### Worked exercise: finding the strain along [001] under uniaxial stress that gives B2PN (Cm) a chosen volume per atom

Our target is a volume per atom of 9.08 Å³ for B2PN (Cm), with a tolerance of 0.01 Å³. The quantity to vary is the strain along [001] under uniaxial stress. Calculations are done with SevenNet-0+D3(BJ) in SevenNet 0.13.0. Only the settings -2.4, -1.2, 0, +1.2 and +2.4 % are available for the calculations.

We begin at 0 %. The result is 9.18 Å³. We have a value that is too high. It is known that stretching a crystal usually gives it more volume. That points the search toward -2.4 %. With -2.4 % we obtain 9.08 Å³. The tolerance is met. The search took two runs.